Among 11 crystals with the wurtzite structure, we look for a width of the top valence band of 2.50 eV. A deviation of up to 0.08 eV is accepted. Candidates are calculated one by one with r2SCAN, using the unnamed code. The table below gives the mean atomic mass of all candidates. These values are known beforehand.

```
candidate  mean atomic mass (u)
CdSe                      95.69
ZnO                       40.69
BP                        20.89
CdS                       72.23
GaN                       41.87
InP                       72.90
SiGe                      50.36
AlN                       20.49
ZnS                       48.72
MgSe                      51.64
BeO                       12.51
```

Among crystals with the wurtzite structure, earlier results link mean atomic mass and width of the top valence band: those with a higher mean atomic mass mostly have a smaller width of the top valence band. This helps us pick.

1. For ZnO, the first candidate, the width of the top valence band is 1.83 eV.
2. Too low. We move to a lower mean atomic mass and pick AlN, whose mean atomic mass is 20.49 u. This gives 2.41 eV.
3. Since the result is too low, we choose a crystal with a lower mean atomic mass. This is BeO, at 12.51 u. Its result is 2.46 eV.

So the search ends with this crystal, close enough to 2.50 eV.